Crystals of the CdI2 type: looking for a suitable elastic constant C12

To find a crystal with an elastic constant C12 of 158.6 GPa (within 7.0 GPa) among 12 crystals of the CdI2 type, I ran PBEsol calculations in the unnamed code, one candidate after another. The table below gives the formation energy for each candidate, taken from earlier calculations.

| candidate | formation energy (eV/atom) |
|---|---|
| LiAu2 | -0.323 |
| SrSi2 | -0.416 |
| LiAg2 | -0.109 |
| TaRe2 | -0.042 |
| PdTe2 | -0.364 |
| TiW2 | -0.082 |
| NbMo2 | -0.087 |
| Al2Au | -0.238 |
| TiMo2 | -0.135 |
| Ta2Nb | -0.003 |
| NbRe2 | -0.018 |
| LiCu2 | 0.008 |

Past results for crystals of the CdI2 type show the formation energy and elastic constant C12 rising together for the most part, with a higher formation energy generally meaning a higher elastic constant C12. That shaped the order of the search.

The search began with LiAu2, giving 128.6 GPa.

That is too low, so the next candidate had a higher formation energy: Al2Au, at -0.238 eV/atom. It gave 71.2 GPa.

The value for Al2Au moved away from the target rather than towards it, a sign that the formation energy alone doesn't decide things. Since the result is below the target, I picked TaRe2, whose formation energy is higher, at -0.042 eV/atom. It came out at 241.1 GPa.

Fitting a straight line to the last two results gives a formation energy of -0.137 eV/atom or so for the target. Among the rest, TiMo2 is closest at -0.135 eV/atom, and its value came to 162.3 GPa.

This crystal fits the target, so no further candidates needed checking.